**Which biaxial strain in the (001) plane gives AlNiF5 (Immm) the wanted band gap**

Calculations with PBEsol in VASP serve to determine the biaxial strain in the (001) plane at which AlNiF5 (Immm) reaches a band gap of 1.033 eV, within 0.007 eV. The accessible settings are limited to -1.6, -0.8, 0, +0.8 and +1.6 %, and no intermediate values can be run.

Starting at 0 %, the result is 0.958 eV. Since the value is too low and a single run gives no direction, a second run follows at +0.8 %, giving 0.922 eV. From a linear estimate through the last two runs, the target lies near -1.67 %. The run at -1.6 %, the closest available, gives 1.032 eV. That result lies within the tolerance, so the search stops here after three runs.